This entry determines the biaxial strain in the (111) plane at which the in-plane stress of AlAs (zinc blende) reaches 3.078 GPa, within 0.400 GPa, using r2SCAN+D4 calculations in the unnamed code. The data cover the settings -2, -1, +1 and +2 % and no others.

The search begins at -2 %, with a result of -3.736 GPa. So far the result is too low, and more stretching needs more tensile stress. The search therefore moves to +1 %, which gives 1.698 GPa. Drawing a straight line through the two latest results puts the target near +1.8 %. At +2 %, the nearest setting, the result is 3.281 GPa. The search is complete after three runs, since the result lies within the tolerance.